**Pressure as a control on the mean nearest-neighbour distance of Ga (Cmce)**

To determine the pressure that gives Ga (Cmce) a mean nearest-neighbour distance of 2.3943 Å (within 0.0080 Å), I performed calculations with PBEsol in GPAW. Calculations are available only at the following settings: 0, 5, 10 and 20 GPa.

At 0 GPa, the starting point, the result is 2.4952 Å. The search has so far produced a value that is too high. As pressure usually brings the atoms closer together, the setting to try next is 10 GPa. Its result is 2.3908 Å. This meets the target of 2.3943 Å within the tolerance, which concludes the search.